## A target band gap among crystals of three elements

The target is a band gap of 1.531 eV, with a tolerance of 0.090 eV. We compute candidates from 10 crystals of three elements one after the other, using PBEsol+U in SIESTA. We take the crystal structures as relaxed with r2SCAN and do not relax them again.

We start from the mean atomic mass, which is known for all candidates:

```
candidate,mean atomic mass (u)
SrTiO3 (I4/mcm),37
CaTiO3 (I4/mcm),27
CaCrO4 (I4_1/amd),26
TiSiO4 (P2),23
CaMoO4 (I4_1/amd),33
Zr2N2O (I4/mmm),45
GeCO4 (F-43m),25
SrTiO3 (P6_3/mmc),37
MnCuO2 (P-1),38
SiGeO4 (F-43m),27
```

Among crystals of three elements, a higher mean atomic mass has mostly gone together with a smaller band gap in earlier results, and the search makes use of this. The search opens with CaMoO4. Its band gap is 3.689 eV. Too high. Next comes Zr2N2O, with a higher mean atomic mass of 45 u. We obtain 1.476 eV. The result lies within the tolerance. We take this crystal as the answer and end the search.